# A target entropy at 298 K among crystals of space group R-3m

Which of 13 crystals of space group R-3m has an entropy at 298 K of 36.9 J/(K·mol of atoms), within 1.0 J/(K·mol of atoms)? The entropy at 298 K is calculated with PET-OMAD-S in UPET for one candidate at a time.

For each candidate, earlier calculations give the mean nearest-neighbour distance shown in the table.

| candidate | mean nearest-neighbour distance (Å) |
|---|---|
| CdPb3Te4 | 3.1433 |
| RbLuS2 | 2.8410 |
| K4ZnP2 | 2.8075 |
| Hf2VB6 | 1.9792 |
| NaRhO2 | 2.1390 |
| Ba2PCl | 3.1958 |
| Li3Al2 | 2.7124 |
| Ca2PI | 2.9491 |
| KYTe2 | 3.1666 |
| Y2HfB6 | 2.0860 |
| LiSbTe2 | 2.9893 |
| InAlN2 | 2.1349 |
| K3Cu3P2 | 2.6505 |

Since earlier results for crystals of space group R-3m show a larger mean nearest-neighbour distance mostly going with a higher entropy at 298 K, the candidates are chosen accordingly. For Ba2PCl, the first candidate, the result is 43.7 J/(K·mol of atoms). Since the result is too high, the next candidate has a smaller mean nearest-neighbour distance. This is LiSbTe2, at 2.9893 Å, and it gives 44.1 J/(K·mol of atoms). Against expectation, LiSbTe2 led away from the target, so factors besides the mean nearest-neighbour distance matter. The search continues nonetheless. Next, because the value is too high, comes Li3Al2, whose mean nearest-neighbour distance of 2.7124 Å is smaller. Its result is 22.8 J/(K·mol of atoms). Taking a straight line through the last two results, a mean nearest-neighbour distance of about 2.8957 Å should meet the target. This makes Ca2PI, at 2.9491 Å, the next choice, and it gives 37.1 J/(K·mol of atoms). Since this is within the tolerance of the target value, this crystal is the one that was looked for, found after four runs.